Searching over the strain along [001] under uniaxial stress to reach a target transverse strain for HfNiGe2 (Pmn2_1)

We searched for the strain along [001] under uniaxial stress at which HfNiGe2 (Pmn2_1) had a transverse strain of 0.59 %, allowing a deviation of 0.08 %. All runs used SevenNet-0 in SevenNet. We restricted ourselves to -2.4, -1.2, +1.2 and +2.4 %, because no calculations could be carried out at any other setting.

As a starting point we chose -2.4 %. The result was 0.76 %.

At this point the value was too high. We knew that a crystal that is stretched in one direction usually shrinks across it, so we chose +1.2 % as the next setting, on the side that this pointed to. It gave -0.34 %.

Since the target fell between the values at -2.4 % and +1.2 %, the next run was at -1.2 %, in between. The result was 0.35 %.

Neither -2.4 % nor -1.2 % gave a result within the tolerance, although the target of 0.59 % fell between them, and no setting lay between these two. The best we could do was -2.4 %, at 0.76 %. Drawing a straight line between the two results, we estimated that the target would be reached at about -1.9 %.

To review the procedure, the table below shows every run in the order in which it was performed.

| strain (%) | transverse strain (%) |
|---|---|
| -2.4 | 0.76 |
| 1.2 | -0.34 |
| -1.2 | 0.35 |